Aim of this experiment: find, among 15 films that contain indium, one with a surface energy of 0.36 J/m² (tolerance 0.06 J/m²). Method: r2SCAN in the unnamed plane-wave code, one candidate after the other. We begin from values obtained in earlier calculations. The mean nearest-neighbour distance of each candidate is shown below.

| candidate | crystal structure | film | mean nearest-neighbour distance (Å) |
|---|---|---|---|
| In6SbAs2P3(10-10) | P31m | 19.5 Å | 2.5841 |
| AlInBiAs(11-20) | R3m | 11.2 Å | 2.5656 |
| In2PN(11-20) | P3m1 | 5.8 Å | 2.2124 |
| Al3InN4(11-20) | P3m1 | 8.0 Å | 1.8739 |
| InHgPSe(11-20) | R3m | 10.5 Å | 2.5250 |
| Al2In2PN3(010) | Cm | 3.5 Å | 1.9123 |
| InSb(100) | I-4m2 | 17.9 Å | 2.9982 |
| InMo3Te3(0001) | P6_3/m | 11.5 Å | 2.7936 |
| In3P2N(11-20) | P3m1 | 5.9 Å | 2.3211 |
| In3SbTe2(100) | Immm | 6.5 Å | 2.9680 |
| YScInN3(11-20) | P3m1 | 5.0 Å | 2.1420 |
| AlGaInAs3(10-10) | P6_3mc | 10.6 Å | 2.4682 |
| In2O3(11-20) | R-3c | 11.0 Å | 2.1002 |
| InNi3(0001) | P6_3/mmc | 8.3 Å | 2.5041 |
| AlInCu2O4(11-20) | P-3m1 | 7.8 Å | 1.8720 |

The choice is guided by earlier results for films that contain indium. In those, crystals with a larger mean nearest-neighbour distance mostly show a lower surface energy. For AlInCu2O4(11-20), the first candidate, the surface energy is 0.91 J/m². That is too high, so a crystal with a larger mean nearest-neighbour distance is next: In2PN(11-20), with a mean nearest-neighbour distance of 2.2124 Å. It gives 0.67 J/m². A straight line through the two latest points gives a mean nearest-neighbour distance of about 2.6521 Å. The nearest candidate left is In6SbAs2P3(10-10) (2.5841 Å), which gives 0.52 J/m². Joining the two latest results by a straight line, we expect the target near a mean nearest-neighbour distance of 2.9806 Å. We take In3SbTe2(100), whose mean nearest-neighbour distance of 2.9680 Å is nearest, and obtain 0.47 J/m². The value exceeds the target. A candidate with a larger mean nearest-neighbour distance is InSb(100) (2.9982 Å), and its result is 0.39 J/m². That meets the target of 0.36 J/m², so the search stops with this crystal.